Our question is simple to state: what shear strain between [110] and [001] brings the minimum direct gap of MgS (rock salt) to 3.398 eV, to within 0.010 eV? Calculations with PBE in GPAW will tell us. Runs are available at 0, +1.5, +3 and +4.5 % and at no other settings.

The first run, at 0 %, gives 3.626 eV. The value from the first run, made at the end of the range, is too high. The remaining settings all lie on one side, so +3 % comes next. It yields 3.478 eV. From a linear estimate through the last two runs we get about +4.6 %, so we run at the nearest available setting, +4.5 %. It gives 3.393 eV. That result is close enough to 3.398 eV, and we can stop.

Below is the full list of runs from the steps above, kept in the order in which they were made.

\begin{tabular}{lr}
\hline
strain (\%) & minimum direct gap (eV) \\
\hline
0 & 3.626 \\
3 & 3.478 \\
4.5 & 3.393 \\
\hline
\end{tabular}